A search over pressure for a chosen density of Zn3FeC4 (Immm)

Calculations with PBEsol in VASP were used to determine at which pressure the density of Zn3FeC4 (Immm) came to 6.647 g/cm³, within 0.020 g/cm³. Runs were possible at 0, 4, 8 and 12 GPa and at no intermediate or further settings.

The search began at 12 GPa, which gave 6.777 g/cm³. At this stage the result was too high. It is known that pressure raises the density, so the search moved to 4 GPa. There the value was 6.506 g/cm³. A linear estimate from the last two runs put the target at about 8.2 GPa, so the next run was made at the nearest available setting, 8 GPa. It gave 6.646 g/cm³. This was within the tolerance, and the search ended there.